Goal: find a crystal among 12 crystals of space group Amm2 with a maximum zone-centre phonon frequency without LO shift of 202 cm⁻¹ ± 20 cm⁻¹. Each candidate gets its own PET-MAD-S 1.6 run in UPET 0.3.1. Earlier calculations give the volume per atom of every candidate, listed below.

| candidate | volume per atom (Å³) |
|---|---|
| Ga4Ag3 | 17.5 |
| Si5Sn | 22.3 |
| Sc5GaN6 | 13.0 |
| ZrTi2WSi8 | 14.6 |
| MgHgH3F | 12.0 |
| HfTiGe2 | 17.1 |
| Zr3TiN2 | 15.2 |
| GeSn4C3 | 18.9 |
| ZnHg3S4 | 24.3 |
| Al4Sb3As | 27.8 |
| CaCdSn2 | 28.1 |
| BaCdSn2 | 34.4 |

Among crystals of space group Amm2, a larger volume per atom has mostly gone with a lower maximum zone-centre phonon frequency without LO shift in earlier results, so the search uses that as a guide.

The first run is for ZnHg3S4: 300 cm⁻¹. The result is above the target, so the next candidate should have a larger volume per atom. Al4Sb3As has 27.8 Å³ and comes out at 346 cm⁻¹. With Al4Sb3As, the result moved off target despite its volume per atom. The search goes on. Since the value was too high, I went for CaCdSn2, with a larger volume per atom of 28.1 Å³. It came out at 196 cm⁻¹. This result fits, so this crystal is the answer and the search ends.